Searching crystals that contain niobium for a wanted degree of spin polarisation near the Fermi level

Here it is shown how one of 14 crystals that contain niobium can be found with a degree of spin polarisation near the Fermi level within 2.0 % of 23.0 %. Each calculation is made with PBE in SIESTA and covers a single candidate. For the relaxation of the crystal structures, which was done before these calculations, PBEsol had been used.

The mean atomic mass of each candidate is already known and is listed in the following table.

```
candidate   structure  mean atomic mass (u)
TiNbPb2O6      P4/mmm                  65.1
NbVO4           I-4m2                  34.6
NbMnP2          P-3m1                  52.4
Hf2Nb2CrC5        R3m                  65.5
NbMoO5           Amm2                  38.4
NbMnB            Fmmm                  52.9
NbMnC           I-4m2                  53.3
TaNb2VN4       P4/mmm                  59.2
Nb2FePt3         R-3m                 137.8
HfNbCrN3         P3m1                  60.9
Nb2CrCN2         Immm                  46.3
TiNbO4          I-4m2                  34.1
Sr2NbRuO6      P4/mmm                  46.5
Ba2NbFeO6      P4/mmm                  51.9
```

From earlier results it is known that, for crystals that contain niobium, the degree of spin polarisation near the Fermi level is mostly lower when the mean atomic mass is higher. This rule, which is limited to crystals that contain niobium, is followed here.

A value of 51.7 % is obtained for TiNbO4, the first candidate.

The result lies above the target. For this reason Hf2Nb2CrC5 is taken next, as its mean atomic mass is higher (65.5 u). A value of 21.2 % is obtained.

Since the result is close enough to the target, 23.0 %, this crystal is taken as the answer.